We search 10 crystals of three elements for one with a shear modulus of 25.68 GPa, within 6.00 GPa, and calculate the shear modulus with PET-OMAD-S in UPET 0.3.1 for one candidate at a time.

The candidates and their mean nearest-neighbour distances, known from earlier calculations, appear in the table.

```
candidate  structure  mean nearest-neighbour distance (Å)
GeSn3C2        I-4m2                               2.2834
AlGa5Bi6        P3m1                               2.7388
Zr2HfN3         C2/m                               2.2454
Ti6C5N          C2/m                               2.1364
TaNbC2            Cm                               2.2078
Cd4HgS5         P3m1                               2.5258
Ca5Se4S         Immm                               2.8902
WMoC2          P-3m1                               2.1931
Cd4TeSe3       P-43m                               2.6643
Ti2NbAl5        Pmm2                               2.7309
```

The choice follows a trend from earlier results for crystals of three elements: where the mean nearest-neighbour distance is larger, the shear modulus is mostly lower. First we calculate Zr2HfN3 and obtain 139.87 GPa. Too high. We therefore turn to Cd4TeSe3, whose mean nearest-neighbour distance is larger at 2.6643 Å, and obtain 14.20 GPa. By linear estimate from the last two results, the target lies near a mean nearest-neighbour distance of 2.6260 Å. The closest remaining candidate, Cd4HgS5 at 2.5258 Å, gives 15.87 GPa. We are below the target and move to a smaller mean nearest-neighbour distance: GeSn3C2, at 2.2834 Å, yields 46.04 GPa. With four runs complete, we find no crystal that meets the goal of 25.68 GPa. The data and the guiding rule call for a mean nearest-neighbour distance from 2.2834 Å to 2.5258 Å, and no untried candidate lies in that window. The closest we get is 15.87 GPa, for Cd4HgS5.